Target: a formation energy of -2.28 eV/atom, within 0.10 eV/atom, for one of 11 crystals of space group R-3m. Calculations are done one at a time with PBE in Quantum ESPRESSO 7.5.

Each candidate already has a calculated mean nearest-neighbour distance. These are:

\begin{tabular}{lr}
\hline
candidate & mean nearest-neighbour distance (Å) \\
\hline
Cd2AsBr & 2.8768 \\
Hf2Nb2MoC5 & 2.2508 \\
GaInP2 & 2.6381 \\
Mg3ZnO4 & 2.1291 \\
Cd2AsI & 2.9286 \\
SrPbF4 & 2.5457 \\
Cd2AsCl & 2.8451 \\
Ca2NF & 2.4554 \\
Bi4Te3 & 3.1278 \\
Fe2Co3Ni3 & 2.4094 \\
Al2O3 & 1.6891 \\
\hline
\end{tabular}

Earlier results for crystals of space group R-3m show that those with a larger mean nearest-neighbour distance mostly have a higher formation energy. This guides the choice. For Bi4Te3, taken first, the formation energy is -0.17 eV/atom. Since the value is too high, a crystal with a smaller mean nearest-neighbour distance is chosen next. This is Fe2Co3Ni3, with 2.4094 Å, and it gives 0.06 eV/atom. Fe2Co3Ni3 does not fit the trend and moves the value away from the target. The mean nearest-neighbour distance cannot be the whole story. Since the value is too high, a crystal with a smaller mean nearest-neighbour distance is chosen next. This is Mg3ZnO4, with 2.1291 Å, and it gives -2.34 eV/atom. Mg3ZnO4 meets the target with -2.34 eV/atom, after three runs.